The question here is at which thickness of a film with (001) faces the work function of Y (fcc) reaches 2.686 eV, within 0.001 eV, and calculations with r2SCAN in the unnamed plane-wave code are used to answer it. The search is confined to the settings 5, 10, 14.9 and 19.9 Å, since these are the only ones at which a run can be made.

The search opens with a run at 5 Å, which gives 2.575 eV. Since the first run used a boundary setting and fell short of the target, there was no choice about the direction in which to proceed. The following run, with 10 Å, gave 2.661 eV.

Since the last step moved towards the target without reaching it, the setting is carried on to 14.9 Å, which yields 2.686 eV. The result falls within the tolerance of the target, and the search is complete after three runs.